From 15 antimony-doped crystals, a crystal is to be identified whose maximum gap near the Fermi level is 1.9 eV, within 0.1 eV. The maximum gap near the Fermi level is obtained one candidate at a time from PBEsol calculations in VASP 6.6.1. Earlier calculations give the following values of distance to the site's neighbours for the candidates.

```
candidate	crystal structure	defect	mean distance to neighbours (Å)
SiPbC2	P-4m2	Sb-doped, cell of 32 atoms	2.148
LiTa2AgO6	R3	Sb-doped, cell of 40 atoms	1.998
Al3Ga3P2N4	Cm	Sb-doped, cell of 36 atoms	2.533
Sn3PbO4	–	Sb-doped, sheet, cell of 32 atoms	2.090
Ge4SnTe5	Cm	Sb-doped, cell of 30 atoms	2.887
ZnSiAs2	I-42d	Sb-doped, cell of 32 atoms	2.671
SiGeO4	P-42_1m	Sb-doped, cell of 24 atoms	2.047
Ba2TiSnO6	Fm-3m	Sb-doped, cell of 40 atoms	2.043
Mg4TeSe3	P-43m	Sb-doped, cell of 32 atoms	2.792
Si5Sn	Imm2	Sb-doped, cell of 30 atoms	2.607
Si2GeSn3N8	Imm2	Sb-doped, cell of 28 atoms	2.094
Mg2ZnCdS4	Pm	Sb-doped, cell of 32 atoms	2.708
BaSrTi2O6	R3m	Sb-doped, cell of 30 atoms	1.989
ZrTiPb2O6	P4mm	Sb-doped, cell of 40 atoms	1.936
MgCd5TeSe5	Cm	Sb-doped, cell of 36 atoms	2.853
```

Among antimony-doped crystals, the maximum gap near the Fermi level has in earlier results mostly fallen as the distance to the site's neighbours rises, and the search is guided accordingly.

Starting with Sb-doped MgCd5TeSe5, the calculated maximum gap near the Fermi level is 0.9 eV.

The value is too low. Taking Sb-doped Al3Ga3P2N4 next, whose distance to the site's neighbours is 2.533 Å and thus smaller, gives 1.7 eV.

To raise the result, the search moves to a smaller distance to the site's neighbours: Sb-doped SiPbC2, with 2.148 Å, gives 1.0 eV.

The value for Sb-doped SiPbC2 departs from the target, contrary to expectation from the distance to the site's neighbours. Other factors evidently play a part. The search proceeds. Since the value is too low, a candidate with a smaller distance to the site's neighbours is chosen, namely Sb-doped BaSrTi2O6 (1.989 Å). The calculation gives 2.2 eV.

A straight line through the last two results puts the target at a distance to the site's neighbours of about 2.029 Å. Of the crystals left, Sb-doped Ba2TiSnO6 comes nearest, with 2.043 Å. It gives 1.6 eV.

Since the value is too low, a candidate with a smaller distance to the site's neighbours is chosen, namely Sb-doped LiTa2AgO6 (1.998 Å). The calculation gives 1.9 eV.

The search is thus complete: this crystal meets the requirement within the tolerance.